Our goal here is a volume per atom of 23.321 Å³ for Zn2Sn2AsP3 (C2), within 0.030 Å³. We vary the biaxial strain in the (010) plane and calculate each setting with PBEsol in GPAW 26.7.0. We can only run calculations at -1, 0, +1 and +2 %, so those are the settings we have to work with.

The first run, at 0 %, gives 22.912 Å³. Right now we are too low. Here the physics helps: stretching a crystal usually gives it more volume. That points us to +2 %, which gives 23.338 Å³. Close enough: the result sits within the tolerance, so the search ends here. We can interpolate between the runs to find where exactly 23.321 Å³ falls: at about +1.92 %.